**Screening crystals that contain zinc for a target maximum zone-centre phonon frequency without LO shift**

This section follows a search through 13 crystals that contain zinc for a maximum zone-centre phonon frequency without LO shift of 283.02 cm⁻¹, with a tolerance of 10.00 cm⁻¹, where each candidate was calculated in turn with PBE in Quantum ESPRESSO. The following table gathers the volume per atom of the candidates, taken from earlier calculations.

| candidate | structure | volume per atom (Å³) |
|---|---|---|
| Mg2ZnCdO4 | P4/mmm | 11.05 |
| MgZn2CdO4 | Cm | 13.37 |
| ZnCd3S4 | P-43m | 24.52 |
| Zn2TeS | P-4m2 | 24.59 |
| MgZnO2 | I-42d | 12.25 |
| Ba3ZnP2S | P4/mmm | 33.81 |
| ZnGa2Pt | P-3m1 | 18.17 |
| MgZn2O3 | Imm2 | 12.27 |
| ZnBe3O4 | Amm2 | 8.63 |
| Zn5TeSe2S2 | I-4m2 | 23.20 |
| MgZn4CdO6 | Cm | 13.00 |
| Mg2ZnO3 | P-6m2 | 11.52 |
| ZnTe | P6_422 | 26.53 |

Earlier results for crystals that contain zinc show that those with a larger volume per atom mostly have a lower maximum zone-centre phonon frequency without LO shift, and this guided the choice of candidates. Starting with Mg2ZnO3, the calculation yields 566.31 cm⁻¹. To bring the value down, the search moves to a larger volume per atom and takes Zn5TeSe2S2 (23.20 Å³), which gives 289.03 cm⁻¹. This is the crystal that was sought, and the search ends here.